### A search among crystals with the cubic perovskite structure for a chosen volume per atom

Using PBE in VASP, I calculated the volume per atom for one candidate at a time, to find which of 14 crystals with the cubic perovskite structure reaches 34.308 Å³ within 0.900 Å³. The mean atomic mass is already known for every candidate and is listed below:

```
candidate  mean atomic mass (u)
BaCuF3                       52
RuBiO3                       72
RbGeBr3                      80
LaTlO3                       78
CsGeCl3                      62
TaPbO3                       87
RbHgBr3                     105
RbHgCl3                      78
LiHgCl3                      63
BaInF3                       62
BaLiF3                       40
NaHgCl3                      66
KHgCl3                       69
GdAlO3                       46
```

The search was guided by a trend seen in earlier results for crystals with the cubic perovskite structure, namely that a higher mean atomic mass mostly comes with a larger volume per atom.

I began with RuBiO3, whose volume per atom came out as 12.615 Å³. Since this falls short of the target, I turned to a crystal with a higher mean atomic mass, namely RbHgBr3 (105 u), and obtained 36.026 Å³. Since this exceeds the target, I turned to a crystal with a lower mean atomic mass, namely RbGeBr3 (80 u), and obtained 34.536 Å³. That result identifies the crystal I was looking for, and no further candidates were examined.